Calculations with HSE06 in the unnamed code are used, one candidate at a time, to find which of 11 crystals that contain lanthanum reaches an elastic constant C44 of 58.0 GPa, allowing 1.0 GPa.

The following table gives, for each candidate, the formation energy obtained in earlier calculations.

| candidate | structure | formation energy (eV/atom) |
|---|---|---|
| La3YO | Pm-3m | -1.1527 |
| LaZnSi | P6_3/mmc | -0.7174 |
| La3ScO | Pm-3m | -1.1547 |
| La3InO | Pm-3m | -1.5237 |
| La2CuAu | P4/mmm | -0.4759 |
| LaAlGa | P-6m2 | -0.7148 |
| La2CuPd | P4/mmm | -0.5057 |
| La2Se3 | P-3m1 | -2.2126 |
| La2CuAg | P4/mmm | -0.2143 |
| La3GaO | Pm-3m | -1.4597 |
| La2CdCu | P4/mmm | -0.2541 |

Within crystals that contain lanthanum, previous results suggest that a higher formation energy usually comes with a lower elastic constant C44, so the formation energy serves as a guide. The crystal LaZnSi comes first, and its elastic constant C44 turns out to be 62.7 GPa. Since the result lies above the target, the next candidate should have a higher formation energy. The crystal La2CuPd, with -0.5057 eV/atom, gives 11.9 GPa. By a linear estimate from the last two results, the target corresponds to a formation energy near -0.6978 eV/atom. The closest remaining candidate is LaAlGa (-0.7148 eV/atom), which yields 57.8 GPa. This meets the target of 58.0 GPa within the tolerance, so this crystal is the match, after three runs.